r2SCAN+D4 calculations in VASP 6.6.1, done one candidate at a time, are used to find which of 10 films with (11-20) faces has an electron affinity within 0.06 eV of 1.33 eV. The structures were not relaxed with the method used for these calculations. They come from an earlier relaxation with PBE.

From earlier calculations we already know the band gap of every candidate, as the following table shows.

| candidate | crystal structure | film | band gap (eV) |
|---|---|---|---|
| GaInAsP(11-20) | P3m1 | 4.1 Å | 2.14 |
| Mg3ZnO4(11-20) | P3m1 | 6.6 Å | 2.84 |
| Ga3Sb2As(11-20) | P3m1 | 8.6 Å | 0.90 |
| Li2Ga2TeSe3(11-20) | – | 8 Å, Te at the surface | 1.59 |
| Al8BiSbAs4P2(11-20) | – | 8 Å, Bi at the surface | 1.17 |
| GaInSb2(11-20) | P3m1 | 6.8 Å | 0.74 |
| LiGaSe2(11-20) | – | 8 Å, Se at the surface | 1.72 |
| LiCl(11-20) | wurtzite | 11.8 Å | 6.63 |
| Ga2InSb2As(11-20) | P3m1 | 4.4 Å | 1.41 |
| MgCd2Te3(11-20) | P3m1 | 9.3 Å | 2.12 |

The choice is guided by earlier results for films with (11-20) faces, in which a larger band gap mostly goes with a smaller electron affinity. The first candidate is Ga3Sb2As(11-20), and its electron affinity comes out as 3.99 eV. This is too high, so we move to a crystal with a larger band gap: LiCl(11-20), with 6.63 eV. It gives 1.32 eV. This crystal therefore meets the target of 1.33 eV, and the search is complete.